Task: search 10 films with (001) faces for an ionisation energy of 4.7 eV within 0.1 eV, running TPSS in VASP for one candidate at a time. A separate method, PBEsol, was used to relax the structures first. Below, band gap for each candidate, taken from earlier calculations.

| candidate | crystal structure | film | band gap (eV) |
|---|---|---|---|
| Ti2SO3(001) | – | 9 Å, S at the surface | 2.08 |
| Sr2TiO4(001) | I4/mmm | 12.5 Å | 2.16 |
| Ti2SeO3(001) | – | 9 Å, Se at the surface | 1.74 |
| Si(001) | C2/m | 20.4 Å, H-capped | 0.68 |
| BaSe(001) | rock salt | 13.1 Å | 1.91 |
| BiS2(001) | C2/m | 22.0 Å | 1.18 |
| HfTiO4(001) | – | 7 Å, O at the surface | 3.19 |
| LuN(001) | rock salt | 7.0 Å | 0.33 |
| HfO2(001) | P2_1/c | 10.3 Å | 4.04 |
| TaInO4(001) | P2/c | 7.8 Å | 2.87 |

For films with (001) faces, earlier results show that those with a larger band gap mostly have a higher ionisation energy, so the choice follows band gap.

The first candidate is LuN(001), with an ionisation energy of 3.2 eV. Too low, so the next pick has a larger band gap: BiS2(001), 1.18 eV, giving 4.9 eV. A straight line through the last two results puts the target at a band gap of about 1.08 eV. Of the crystals left, Si(001) comes nearest (0.68 eV), and it gives 4.7 eV. This is the crystal sought, found after three runs.